The aim is to find which of 14 crystals of space group Amm2 has a formation energy of -0.54 eV/atom, within 0.10 eV/atom. The formation energy is calculated with r2SCAN in VASP 6.6.1, one candidate at a time. Previous calculations supply the mean nearest-neighbour distance of all candidates, as shown in the table below.

```
candidate,mean nearest-neighbour distance (Å)
Pd2Ir3RuSi3,2.3923
Ba2TiPbO6,2.1357
Ta3Nb2N5,2.2213
Sr2TiPbO6,2.0762
ZrWSi2Ge2,2.7215
TiGeO3,1.8465
Ga3InSb4,2.6792
Fe3CoNi4B4,2.0984
Ca2TiPbO6,2.0045
Ca8Bi3SbO2,2.7118
Pd4Pt2Ge3,2.5162
In8As5P3,2.5921
Al3NiCuRh,2.5125
Ta3CoPd2Ge3,2.4818
```

Earlier results for crystals of space group Amm2 show that those with a larger mean nearest-neighbour distance mostly have a higher formation energy. This trend guides the choice of the next candidate. We begin with TiGeO3, for which the calculation gives -2.37 eV/atom. The value is below the target. The next candidate therefore has a larger mean nearest-neighbour distance: Pd2Ir3RuSi3, at 2.3923 Å, gives -0.48 eV/atom. This crystal meets the requirement, and the search is complete after two runs.